The question here is which biaxial strain in the (001) plane brings the density of CsCdF3 (cubic perovskite) to 6.029 g/cm³, within 0.010 g/cm³. We answer it with LDA calculations in SIESTA 5.4.2. Only -2.4, -1.6, -0.8 and 0 % are available as settings for the runs.

At -1.6 %, the first calculation comes out at 6.066 g/cm³. Physics gives a clear hint here, since stretching a crystal usually lowers its density. As the value so far is too high, the next step is -0.8 %, which yields 6.002 g/cm³. Neither -1.6 % nor -0.8 % works. These neighbouring settings give results on either side of the target of 6.029 g/cm³, but both fall outside the tolerance. The best we can do is -0.8 %, which gives 6.002 g/cm³, while a straight line between the two results crosses the target at about -1.14 %.